**Search among magnesium vacancies for a target defect formation energy**

Among 12 magnesium vacancies, we look for one with a defect formation energy of 5.7 eV within 0.3 eV. The defect formation energy is calculated for one candidate at a time with PBEsol in VASP 6.6.1. The table below gives the outward shift of the neighbours of each candidate. All values come from earlier calculations.

| candidate | crystal structure | defect | mean outward shift of neighbours (Å) |
|---|---|---|---|
| MgGeN2 | P3m1 | Mg vacancy, cell of 35 atoms | 0.00 |
| Cs2Mg2I3Br3 | P-6m2 | Mg vacancy, cell of 29 atoms | 0.09 |
| Mg2Ti3O8 | P6_3mc | Mg vacancy (6-fold site), cell of 25 atoms | 0.12 |
| MgMnO3 | R-3 | Mg vacancy, cell of 39 atoms | 0.10 |
| Mg3Zn4SeS6 | Cm | Mg vacancy (site 1 of 3), cell of 27 atoms | -0.03 |
| MgGa2O4 | Imma | Mg vacancy, cell of 27 atoms | 0.10 |
| Mg2SiGeO6 | Cm | Mg vacancy (6-fold site), cell of 29 atoms | 0.19 |
| Mg6ZnCdO8 | P4/mmm | Mg vacancy (site 3 of 3), cell of 31 atoms | 0.15 |
| MgCdSe2 | I-42d | Mg vacancy, cell of 31 atoms | -0.17 |
| MgI2 | – | Mg vacancy, sheet, cell of 35 atoms | 0.05 |
| MgSe3N | – | Mg vacancy, sheet, cell of 29 atoms | -0.01 |
| Mg3Cu8Pd | P-4m2 | Mg vacancy (next to 12 Cu, 2 Mg and 2 Pd), cell of 23 atoms | -0.02 |

Among magnesium vacancies, a larger outward shift of the neighbours mostly goes with a higher defect formation energy. This is known from earlier results. We use it to choose the next candidate.

The first candidate is the Mg vacancy in MgGa2O4, with a defect formation energy of 9.0 eV.

This result is too high, so the next candidate should have a smaller outward shift of the neighbours. It is the Mg vacancy in Mg3Zn4SeS6, with an outward shift of the neighbours of -0.03 Å, and gives 5.7 eV.

This value is within the tolerance. The search ends with this crystal, after two runs.